The aim is to establish the biaxial strain in the (100) plane for which the volume per atom of ScAlN2 (P4/mmm) lies within 0.04 Å³ of 9.84 Å³. To this end, runs at several settings were made with SevenNet-l3i5 in SevenNet. Calculations can be performed only at the following settings: -2.4, -1.2, 0, +1.2 and +2.4 %.

At 0 %, the starting point, the result is 10.20 Å³. At this stage the result is too high. It is known that stretching a crystal usually gives it more volume, and the search therefore moves to -1.2 %, where the value is 10.03 Å³. According to a straight line through the last two points, the target lies at about -2.5 %. Of the available settings, -2.4 % is nearest. It yields 9.85 Å³. The result is thus close enough to the target, and the search is complete after three runs.